The question was which of 8 crystals of space group P-4m2 that contain oxygen had a formation energy of -1.856 eV/atom, within 0.020 eV/atom. It was answered by PBE+U calculations in VASP, one candidate after another.

The volume per atom of each candidate was known from earlier calculations and is listed below.

| candidate | volume per atom (Å³) |
|---|---|
| MnFe8Co3O16 | 11.1 |
| Mn5Zn3Ni4O16 | 10.8 |
| ZnCo11O16 | 9.6 |
| VZn3Fe8O16 | 11.2 |
| Mn9Co3O16 | 11.3 |
| MgZn3Fe8O16 | 11.1 |
| CsMn4O5F | 13.5 |
| Zn3CdNi8O16 | 10.6 |

Candidates were chosen using a trend seen in earlier results for crystals of space group P-4m2 that contain oxygen, where a larger volume per atom mostly came with a lower formation energy.

First, Mn5Zn3Ni4O16 was calculated, giving -1.668 eV/atom.

Being too high, this pointed to a crystal with a larger volume per atom. The choice was Mn9Co3O16, with 11.3 Å³, and it gave -1.875 eV/atom.

This was the crystal that had been looked for, and the search ended after two runs.